Calculations with PET-OMat-S in UPET are used to determine the biaxial strain in the (100) plane at which CrWB8 (C2/m) attains a density of 6.822 g/cm³, to within 0.030 g/cm³. The calculations, however, can be carried out only at the settings -4.5, -3, -1.5 and 0 %, and the answer must therefore be sought among these values.

The search opens with a run at 0 %, which gives 6.644 g/cm³. It is known that stretching a crystal usually lowers its density. With the current value too low, this fixes the side on which the search must continue, and the run with −3 % returned 6.979 g/cm³.

Taking the last two results as lying on a straight line gives an estimate of about −1.6 % for the target. The closest setting available is −1.5 %, where the calculation gives 6.811 g/cm³. That is close enough to 6.822 g/cm³, so no further run is needed.